# Screening of crystals that contain gallium for a target mean nearest-neighbour distance

A mean nearest-neighbour distance of 1.82 Å, within 0.02 Å, is the target for a search among 9 crystals that contain gallium. Each candidate is calculated in turn with SevenNet-l3i5 in SevenNet. Values of mean atomic mass, already known, are tabulated for the candidates below.

| candidate | mean atomic mass (u) |
|---|---|
| V2GaC (P6_3/mmc) | 46 |
| AlGaIn2P4 (R3m) | 56 |
| YGaBN3 (P3m1) | 35 |
| GaBSbAs (R3m) | 69 |
| Nb3Ga (Pm-3n) | 87 |
| GaCu6Pb (Pmm2) | 82 |
| GaInCd2O5 (P6_3/mmc) | 54 |
| Al2GaBAs4 (Cm) | 54 |
| ScGaN2 (Pmc2_1) | 36 |

A trend is known from earlier results for crystals that contain gallium: a higher mean atomic mass mostly goes with a larger mean nearest-neighbour distance. It is applied here to guide the choice.

A value of 2.00 Å is calculated for the first candidate, ScGaN2. A lower mean atomic mass is sought because the last value is too high. The candidate YGaBN3 (35 u) is taken and gives 1.82 Å. The target of 1.82 Å is met, so this is the crystal that was looked for.